### Determination of the biaxial strain in the (010) plane at which ZrHfO4 (Pc) reaches a specified volume per atom

This entry records the search for the biaxial strain in the (010) plane at which the volume per atom of ZrHfO4 (Pc) reaches 11.564 Å³, within 0.020 Å³. Each run is a PET-OMat-S calculation performed in UPET 0.3.1. Calculations are available only at the following settings: -1, 0, +1 and +2 %.

At 0 %, the initial calculation yields 11.420 Å³.

So far the result is too low. It is known that stretching a crystal usually gives it more volume. The search therefore moves to +2 %, which yields 11.732 Å³.

From the last two runs, a linear estimate puts the target at about +0.9 %. Of the settings available, +1 % lies closest, and there the result is 11.573 Å³.

This lies within the tolerance around the target of 11.564 Å³, and the search ends after three runs.